This search looks for an effective hole mass of 0.68 mₑ, within 0.09 mₑ, among 10 crystals that contain caesium. Each candidate is calculated in turn with optB88-vdW in CP2K.

Previous calculations provide the band gap for all candidates. The table below collects them.

| candidate | structure | band gap (eV) |
|---|---|---|
| CsLuCdSe3 | Cmcm | 2.006 |
| CsAlTeSe | Fmmm | 2.104 |
| CsLuS2 | R-3m | 2.227 |
| Cs2PtH3F3 | Fmm2 | 2.339 |
| CsSnI2Cl | P4/mmm | 0.599 |
| Cs2PdPt2S4 | C2/m | 1.092 |
| CsLuCdTe3 | Cmcm | 1.539 |
| Cs2PtC2 | P-3m1 | 1.238 |
| CsYS2 | R-3m | 2.252 |
| CsSnICl2 | P4/mmm | 0.646 |

The choice of candidates follows a trend in earlier results for crystals that contain caesium. There, a larger band gap mostly comes with a larger effective hole mass.

Our first candidate, Cs2PtH3F3, yields 3.68 mₑ. Since the value is above the target, we try CsSnI2Cl, with a smaller band gap of 0.599 eV. This gives 0.07 mₑ. By a linear estimate, the target corresponds to a band gap of about 0.893 eV. Cs2PdPt2S4, at 1.092 eV, is the nearest remaining choice. It yields 2.33 mₑ. Fitting a straight line to the last two results gives a band gap of about 0.732 eV. Of the candidates left, CsSnICl2 lies closest with 0.646 eV. The calculation returns 0.09 mₑ. The search ends without a match. The results so far and the search rule place the wanted crystal at a band gap between 0.646 eV and 1.092 eV. No untried candidate has a band gap in that range. The closest result was that of CsSnICl2, at 0.09 mₑ.